Which of 9 crystals of space group Pm that contain nitrogen has a lattice parameter a of 5.4438 Å, within 0.1000 Å? Lattice parameter a is calculated for one candidate at a time with SevenNet-0+D3(BJ) in SevenNet. Mean atomic mass is already known for each candidate:

```
candidate      mean atomic mass (u)
Hf2Ti2Br3N4Cl                 65.33
Al5Ga3N8                      28.51
Si5GeN8                       23.22
Al4GaInN6                     31.38
HfTiBrN2Cl                    61.62
Hf2Ti2BrN4Cl3                 57.92
Si2GeN4                       26.40
Al2GaN3                       27.62
Al2InN3                       35.13
```

Earlier results for crystals of space group Pm that contain nitrogen show that those with a higher mean atomic mass mostly have a larger lattice parameter a. This guides the choice of candidates.

1. Candidate 1: HfTiBrN2Cl, result 7.9639 Å.
2. Since the value is above the target, Al5Ga3N8 is chosen for its lower mean atomic mass (28.51 u). Result: 5.0598 Å.
3. A straight line through the last two results puts the target at a mean atomic mass of about 32.89 u. Of the candidates left, Al4GaInN6 comes nearest, at 31.38 u, and it gives 5.5299 Å.

The result matches 5.4438 Å, so this crystal is the one sought. The search ends after three runs.